## Elastic constant C44 across crystals that contain thallium: locating a wanted value

Among 8 crystals that contain thallium, we want one with an elastic constant C44 of 31.6 GPa, give or take 0.7 GPa. The calculations use LDA in GPAW and treat one candidate per run. Earlier calculations have already provided the mean nearest-neighbour distance of these candidates. They are listed here.

| candidate | structure | mean nearest-neighbour distance (Å) |
|---|---|---|
| Tl2TeCl6 | Fm-3m | 2.7119 |
| AlTlAsP | P3m1 | 2.4688 |
| CaTlCl3 | cubic perovskite | 2.8038 |
| GaTlAsP | R3m | 2.4285 |
| GaTlSe2 | I4/mcm | 2.6109 |
| NaTlF4 | R-3m | 2.1959 |
| AlTlSe2 | I4/mcm | 2.5853 |
| InTlSe2 | I4/mcm | 2.7804 |

In earlier results for crystals that contain thallium, the elastic constant C44 has mostly been lower where the mean nearest-neighbour distance is larger, so the mean nearest-neighbour distance serves as a guide for picking candidates.

1. The search begins with Tl2TeCl6, whose elastic constant C44 is 12.5 GPa.
2. That is too low, so the next candidate has a smaller mean nearest-neighbour distance: NaTlF4, with 2.1959 Å. It gives 31.5 GPa.

Its result is within the tolerance, so the search stops here with this crystal as the answer.